We go through 9 films that contain potassium one at a time, computing the electron affinity with HSE06@PBE in GPAW, until one lands within 0.070 eV of 0.714 eV. The structures come from an earlier relaxation with PBE, a different method from the one used here.

For each candidate, the band gap is already known from earlier calculations. The table collects these values.

```
candidate,crystal structure,film,band gap (eV)
K2PtCl6(111),Fm-3m,5.8 Å,3.5
K2NaCl3(11-20),P-3m1,4.3 Å,5.8
KI(001),rock salt,14.4 Å,4.8
K3GaP2(110),C2/c,7.3 Å,1.8
KMgSb(100),P4/nmm,14.5 Å,1.6
KSbS2(001),C2/c,5.9 Å,2.2
CsKF2(110),P4/mmm,5.8 Å,6.2
KNa2I3(001),–,"11 Å, Na at the surface",4.2
K2Pb2SbP(11-20),P3m1,4.4 Å,1.3
```

Within films that contain potassium, earlier results show that a larger band gap mostly means a smaller electron affinity. The search relies on this rule for these crystals only. KMgSb(100) goes first, with an electron affinity of 2.416 eV. Too high. We pick KI(001) with a larger band gap of 4.8 eV and obtain 1.617 eV. The result lies above the target. Next is CsKF2(110), whose band gap is larger (6.2 eV), and it yields 0.707 eV. That matches 0.714 eV, and the search ends with this crystal after three runs.